### Solution: choosing the biaxial strain in the (0001) plane that gives SnTeSe (P3m1) its wanted Fermi velocity

For SnTeSe (P3m1), find the biaxial strain in the (0001) plane at which the Fermi velocity comes to 5.87 ×10⁵ m/s within 0.09 ×10⁵ m/s. Each run is a calculation with LDA in SIESTA 5.4.2. The crystal structures were relaxed beforehand with another method, PBE+D3(BJ). Only the following settings are available: -2, -1, 0, +1 and +2 %.

A first calculation at 0 % yields 7.46 ×10⁵ m/s. Since the value is too high and a single run gives no direction, a second run follows at +2 %, with 7.78 ×10⁵ m/s. Turning around after the wrong step, the run at −1 % gives 6.94 ×10⁵ m/s. Further in the same direction, at −2 %, the result is 5.90 ×10⁵ m/s. The search therefore ends here, after four runs, with a result close enough to 5.87 ×10⁵ m/s.

Each run mentioned above appears in the following table, in the order it was made.

| strain (%) | mean Fermi velocity (×10⁵ m/s) |
|---|---|
| 0 | 7.46 |
| 2 | 7.78 |
| −1 | 6.94 |
| −2 | 5.90 |